### Finding the strain along [1-100] under uniaxial stress that gives Sc3InN4 (R-3m) its wanted transverse strain

This search asks at which strain along [1-100] under uniaxial stress Sc3InN4 (R-3m) reaches a transverse strain of -0.176 %, within 0.030 %. SIESTA with WC supplies the values. Only the settings -1.5, -0.75, +0.75 and +1.5 % are available for a run, and the search stays within them.

A first run at -0.75 % returns 0.159 %.
At this point the value is too high. The next run uses +0.75 %, because a crystal that is stretched in one direction usually shrinks across it, and it gives -0.156 %.
This lies within the tolerance, so the search stops after two runs.